This section describes a search among 9 crystals of space group F-43m for a band gap of 2.896 eV, with a tolerance of 0.100 eV. Calculations are performed with r2SCAN in GPAW, one candidate at a time. The geometries are those obtained from an earlier relaxation with PBEsol. The candidates are listed below together with their mean atomic mass, which is known beforehand.

| candidate | mean atomic mass (u) |
|---|---|
| CsRbNaScF6 | 40.03 |
| Ta4GaSe8 | 109.64 |
| Li2CuSb | 49.80 |
| Li2AuSb | 83.15 |
| Li2GaIr | 68.96 |
| ZnTeO4 | 42.83 |
| YZrPt4 | 160.08 |
| CsRbScTlCl6 | 68.04 |
| Li2AgSb | 60.88 |

The choice of candidates is guided by earlier results for crystals of space group F-43m, in which a higher mean atomic mass mostly goes with a smaller band gap.

The first candidate is CsRbNaScF6, for which a band gap of 7.839 eV is obtained.

The last result exceeds the target. A candidate with a higher mean atomic mass is therefore calculated: Ta4GaSe8 (109.64 u), which yields 0.000 eV.

Drawing a straight line through the last two points, the target should sit near a mean atomic mass of 83.92 u. Li2AuSb is nearest among those left, with 83.15 u, and comes out at 0.000 eV.

The last result falls short of the target. A candidate with a lower mean atomic mass is therefore calculated: ZnTeO4 (42.83 u), which yields 2.422 eV.

The search was ended at this stage. According to the guiding rule and the values computed so far, a mean atomic mass between 40.03 u and 42.83 u would be required. None of the untried candidates has a mean atomic mass in that range. The closest value, 2.422 eV, was obtained for ZnTeO4.